Search among crystals that contain germanium for a target effective hole mass

This section searches 10 crystals that contain germanium for an effective hole mass of 0.6 mₑ ± 0.1 mₑ. Calculations use PBE in FLEUR, one candidate at a time. Before the property calculations, each structure was relaxed with PBEsol.

Table: band gap per candidate, from earlier calculations.

\begin{tabular}{lr}
\hline
candidate & band gap (eV) \\
\hline
Si3Ge (Pmn2\_1) & 0.5 \\
TiNiGe (half-Heusler) & 0.7 \\
ZrGeO4 (I-4m2) & 3.1 \\
ZrNiGe (half-Heusler) & 0.7 \\
SrAlGeH (P3m1) & 0.6 \\
Si7Ge8Sn (P-4m2) & 0.3 \\
GeSnO3 (Amm2) & 1.4 \\
GeSiC2 (P-4m2) & 1.5 \\
CaMgGe (half-Heusler) & 0.7 \\
SiGe2SnO8 (Pmmm) & 1.6 \\
\hline
\end{tabular}

Earlier results for crystals that contain germanium show that those with a larger band gap mostly have a larger effective hole mass. This guides the choice of candidates.

The search starts with Si3Ge, which gives 0.2 mₑ. Since the value is below the target, TiNiGe is chosen for its larger band gap (0.7 eV). Result: 0.9 mₑ. Fitting a straight line to the last two points gives a band gap of about 0.6 eV. SrAlGeH, at 0.6 eV, is the nearest match left. It yields 0.6 mₑ. This is the crystal being searched for, and the search ends.